**Strain along [001] under uniaxial stress needed to reach a target maximum zone-centre phonon frequency without LO shift in Sc2GaN3 (I4/mmm)**

For Sc2GaN3 (I4/mmm), the question is which strain along [001] under uniaxial stress gives a maximum zone-centre phonon frequency without LO shift of 701.1 cm⁻¹, within 4.0 cm⁻¹. Calculations with PET-OMat-S, run in UPET, are used to answer it. For this question, results exist at -3.6, -2.4, -1.2 and 0 % only.

At 0 %, the starting point, the result is 640.1 cm⁻¹. Run one used an extreme setting and fell short of the target. With only one direction left to try, -2.4 % came next and gave 699.5 cm⁻¹. The value is within the tolerance, which completes the search after two runs.